Among 11 crystals of space group Cm, one with a formation energy of -3.4327 eV/atom, within 0.0300 eV/atom, is sought. Calculations with LDA in SIESTA are run one candidate at a time. Earlier calculations report the mean nearest-neighbour distance for all candidates. The values are collected in the following table.

| candidate | mean nearest-neighbour distance (Å) |
|---|---|
| ScTaNbAlO8 | 1.89 |
| AlGa2InAs4 | 2.46 |
| ZnGe2SnN4 | 1.90 |
| Ga2In2SeS3 | 2.39 |
| AlGaIn2Sb4 | 2.68 |
| Al2Ga2InSb5 | 2.66 |
| MoSnSe2S2 | 2.49 |
| In4Ag6AuPd | 2.84 |
| Sn4Se3S5 | 2.63 |
| Nb2AsP | 2.53 |
| InCuSn | 2.65 |

We choose candidates using a trend in earlier results for crystals of space group Cm. In these, the formation energy is mostly higher when the mean nearest-neighbour distance is larger.

First, Nb2AsP is calculated. The result is -0.9185 eV/atom.

Too high. A crystal with a smaller mean nearest-neighbour distance is next. ScTaNbAlO8 has 1.89 Å and gives -3.4147 eV/atom.

This crystal meets the target. The search took two runs.